The question is at which biaxial strain in the (001) plane the density of SiGe2 (C2/m) reaches 4.204 g/cm³, within 0.005 g/cm³. We answer it with PBE calculations in CP2K 2026.2. The settings we can actually compute are -0.5, 0, +0.5 and +1 %, and no others.

The first calculation is at 0 %, and it gives 4.233 g/cm³. We are too high at the moment. We know that stretching a crystal usually lowers its density. That points to +1 %, which gives 4.172 g/cm³. Fit a straight line to the last two results and the target lands at roughly +0.48 %. At +0.5 %, the nearest setting, we get 4.202 g/cm³. That meets the target: +0.5 %, with 4.202 g/cm³, after three runs.